Target: a minimum direct gap of 4.466 eV for Si11GeN16 (P1), within 0.010 eV, to be reached by adjusting the strain along [001] under uniaxial stress. Runs use PBE+D3(BJ) in CP2K 2026.2. The crystal structures had been relaxed with r2SCAN before these calculations. Possible settings: -2, -1, 0, +1 and +2 % only.

Starting at 0 %: 4.534 eV. That is too high, and one run does not show which way to go, so a second run is made at +2 %. It gives 4.391 eV.

A straight line through the last two runs reaches the target at about +1.0 %. The nearest available setting is +1 %, which gives 4.468 eV. Target reached within the tolerance after three runs, so no further runs are needed.